Target: a volume per atom of 15.02 Å³ ± 0.03 Å³ for Si2GeC (Cm). Runs with PBE in GPAW 26.7.0 vary the biaxial strain in the (010) plane until the target is met. Runs are possible only at -3.6, -2.4, -1.2 and 0 %.

A run at 0 % opens the search with 15.27 Å³. With the value too high, the search turns to -1.2 %, because stretching a crystal usually gives it more volume. The run gives 15.03 Å³. The value falls within the tolerance. No further run is needed.